The strain along [001] under uniaxial stress at which the density of Cu3Pt (Cu3Au type) attains 13.000 g/cm³, within 0.004 g/cm³, was located by means of PBEsol calculations in the unnamed plane-wave code. Runs are available at -1.2, 0, +1.2 and +2.4 % and at no other settings.

The first calculation, at +2.4 %, gave 12.920 g/cm³. The current result was too low, and given that stretching a crystal usually lowers its density, the appropriate next setting was +1.2 %. This run returned 12.953 g/cm³.

A linear estimate based on the last two runs places the target near -0.5 %. We therefore calculated at 0 %, the closest available setting, and obtained 12.981 g/cm³. From a linear estimate through the last two runs, the target should be reached at roughly -0.8 %. At -1.2 %, the closest accessible setting, the value was 13.002 g/cm³. The result is within the tolerance, and no further runs were needed. In total the search took four runs.